The goal is a crystal with a minimum optical phonon frequency of 136.41 cm⁻¹, within 4.00 cm⁻¹. The candidates are 12 crystals of space group Pmmn. We compute them one after another with r2SCAN in the unnamed plane-wave code.

For each candidate, the volume per atom is known from previous calculations. These values are shown below.

| candidate | volume per atom (Å³) |
|---|---|
| CuIr | 13.186 |
| HfTiN2 | 10.652 |
| Cu3Sn | 14.031 |
| V2O5 | 12.744 |
| HfVN2 | 10.075 |
| ScAlN2 | 9.877 |
| Ag2SiO3 | 12.809 |
| Nb2O5 | 14.029 |
| Ag2GeO3 | 13.725 |
| YScN2 | 13.040 |
| RuB2 | 8.963 |
| Ta2O5 | 13.813 |

Among crystals of space group Pmmn, those with a larger volume per atom mostly have a lower minimum optical phonon frequency, according to earlier results. The search uses this trend.

1. Our first candidate, ScAlN2, yields 122.81 cm⁻¹.
2. This falls short of the target. The next candidate has a smaller volume per atom. We choose RuB2, with 8.963 Å³, which yields 138.42 cm⁻¹.

This crystal is therefore the one sought, and the search ends.